Searching among sheets that contain selenium for a target minimum direct gap

To find the crystal among 10 sheets that contain selenium whose minimum direct gap is 0.4 eV, within 0.1 eV, the candidates were calculated one by one with GPAW at the PBE+D3(BJ) level.

The following table summarises the mean nearest-neighbour distance of each candidate as known from earlier calculations.

```
candidate                       form  mean nearest-neighbour distance (Å)
SnSe2                       4 layers                                 2.73
GaSbSe2S                single layer                                 2.63
HfSnSe4                 single layer                                 2.69
Sc2Sb2Te5Se             single layer                                 2.88
SiSeS                   single layer                                 2.38
Al2SeS          parallel, Se over Al                                 2.39
GaInSeS      turned 180°, Se over Ga                                 2.51
AgSbP2Se6               single layer                                 2.34
WSe2                        5 layers                                 2.53
ZrSeS         turned 180°, S over Zr                                 2.60
```

Earlier results for sheets that contain selenium show that those with a larger mean nearest-neighbour distance mostly have a smaller minimum direct gap, and this trend was used to guide the choice of candidates.

The first candidate is HfSnSe4, whose minimum direct gap comes out as 1.0 eV. This is too high, so the next candidate should have a larger mean nearest-neighbour distance: Sc2Sb2Te5Se, with a mean nearest-neighbour distance of 2.88 Å, which gives 0.3 eV. This meets the target of 0.4 eV within the tolerance, so the search ends with this crystal after two runs.